Searching crystals of space group R-3 for a target band gap

We search 14 crystals of space group R-3 for one with a band gap of 3.949 eV, within 0.200 eV, and calculate each candidate in turn with LDA in GPAW 26.7.0. All structures come from a prior relaxation with PBEsol. Below, each candidate comes with its known mean atomic mass.

| candidate | mean atomic mass (u) |
|---|---|
| Cr2Se3 | 68.2 |
| Al2O3 | 20.4 |
| CaCdC2O6 | 27.3 |
| Sn | 118.7 |
| NaTaO3 | 50.4 |
| Al10CoMo | 35.4 |
| Li8HfO6 | 22.0 |
| MgTiO3 | 24.0 |
| Ba2SrWO6 | 64.2 |
| Y2ScAlO6 | 34.6 |
| Ba2TaBiO6 | 76.1 |
| ZnSnO3 | 46.4 |
| Al6Ag | 38.5 |
| ScGaO3 | 32.5 |

Earlier results for crystals of space group R-3 show that those with a higher mean atomic mass mostly have a smaller band gap. We use this to guide the choice.

The first candidate is Al6Ag, and its band gap comes out as 0.000 eV. Since the value is too low, we try Al2O3, which has a lower mean atomic mass (20.4 u). It gives 5.768 eV. A straight line through the last two results puts the target at a mean atomic mass of about 26.1 u. Of the crystals left, CaCdC2O6 comes nearest, with 27.3 u. It gives 3.455 eV. Fitting a straight line to the last two results gives about 25.8 u for the mean atomic mass. The closest candidate left is MgTiO3 (24.0 u), which yields 3.572 eV. The value falls short, and Li8HfO6 (mean atomic mass 22.0 u, which is lower) comes next, giving 5.340 eV. The search ends here without a match. The results so far and the search rule place the wanted crystal at a mean atomic mass between 22.0 u and 24.0 u, but none of the untried candidates falls in that range. The closest result is that of MgTiO3, at 3.572 eV.